This search runs through 11 crystals of space group I4_1/amd one by one. It stops at a heat capacity at 300 K of 20.25 J/(K·mol of atoms), within 0.30 J/(K·mol of atoms). All calculations use PBEsol in VASP 6.6.1. Earlier calculations supply the mean nearest-neighbour distance for each candidate. The table below gives them.

\begin{tabular}{lr}
\hline
candidate & mean nearest-neighbour distance (Å) \\
\hline
LiAg & 2.77 \\
CaCrO4 & 1.77 \\
ScPO4 & 1.65 \\
YPO4 & 1.67 \\
AuF & 2.07 \\
HfO2 & 2.05 \\
Ge2C & 2.04 \\
CaSi2 & 2.55 \\
SiSn2 & 2.77 \\
MgZnO2 & 2.10 \\
MoB & 2.08 \\
\hline
\end{tabular}

Earlier results for crystals of space group I4_1/amd show a trend. Those with a larger mean nearest-neighbour distance mostly have a higher heat capacity at 300 K. This guides the choice.

1. The first candidate is LiAg. Its heat capacity at 300 K comes out at 23.48 J/(K·mol of atoms).
2. The result is too high. Next is MgZnO2, with a smaller mean nearest-neighbour distance (2.10 Å). It gives 20.54 J/(K·mol of atoms).

This crystal fits the requirement. No further candidates are needed.